We have 13 crystals of space group Cm and want one whose band gap is 3.0 eV, give or take 0.1 eV. The band gap is calculated with HSE06 in VASP, one candidate at a time. Before these calculations, we relaxed all structures with PBEsol. Below is the mean atomic mass for every candidate, known before the search starts.

| candidate | mean atomic mass (u) |
|---|---|
| CaZn3O4 | 37.53 |
| GaInN2 | 53.14 |
| Al3Ga2InP2N4 | 37.77 |
| ScGa3N4 | 38.77 |
| Si7GeSn4 | 62.01 |
| Y2VInO7 | 41.42 |
| AlIn3As2P2 | 72.90 |
| Si10GeSn | 39.35 |
| Al3In5As4P4 | 67.41 |
| Sc2InBiO6 | 50.97 |
| Sc2Al3Ga2N7 | 29.17 |
| Ga3In3As5P | 79.93 |
| MgZnO2 | 30.42 |

We lean on earlier results for crystals of space group Cm, in which a higher mean atomic mass mostly goes together with a smaller band gap.

We began with Al3In5As4P4, whose band gap comes out at 1.5 eV. Since we fell short, the next candidate is GaInN2, whose mean atomic mass is lower at 53.14 u. It comes out at 1.7 eV. Too low. Going to a lower mean atomic mass, we tried Al3Ga2InP2N4 (37.77 u) and got 0.7 eV. The rule of thumb did not hold for Al3Ga2InP2N4, whose result is further from the target. Other factors besides the mean atomic mass play a part, so we keep going. Since we fell short, the next candidate is Sc2Al3Ga2N7, whose mean atomic mass is lower at 29.17 u. It comes out at 3.4 eV. From the last two points, a straight line suggests a mean atomic mass of about 30.44 u. We picked MgZnO2, the closest remaining candidate at 30.42 u, and got 3.7 eV. For MgZnO2 the result moved away from the target, which shows that the mean atomic mass alone does not settle it. The search continues. To bring the value down to the target, we chose a crystal with a higher mean atomic mass, namely CaZn3O4 at 37.53 u. The result is 3.0 eV. This crystal meets the target of 3.0 eV, which completes the search.